The aim here is to find the pressure that gives SiC (zinc blende) a mean nearest-neighbour distance of 1.84 Å, within 0.01 Å. I ran the calculations with PBEsol in GPAW. The available settings are 0, 5, 10 and 20 GPa. No runs are possible between or beyond these values.

I started at 0 GPa, which gave 1.89 Å.

At this point the result was too high. It is known that pressure usually brings the atoms closer together, and that told me which side to search on. The next setting was 10 GPa, with a result of 1.86 Å.

The last two runs put the target at about 16.7 GPa on a straight line. At 20 GPa, the nearest available setting, I got 1.84 Å.

Since this lies within the tolerance, no further runs were needed. The search took three runs in total.